FeRuTe4 (P2/m): adjusting the strain along [010] under uniaxial stress to reach a set volume per atom

Problem: at which strain along [010] under uniaxial stress does the volume per atom of FeRuTe4 (P2/m) reach 20.705 Å³, within 0.020 Å³? We answer this with LDA calculations in GPAW. Calculations are available only at the following settings: -1, 0, +1 and +2 %.

At 0 %, the first result is 20.816 Å³.
So far the result is too high. We know that stretching a crystal usually gives it more volume. Following that, the next run uses -1 % and yields 20.715 Å³.
That value lies close enough to the target of 20.705 Å³, and the search stops after two runs.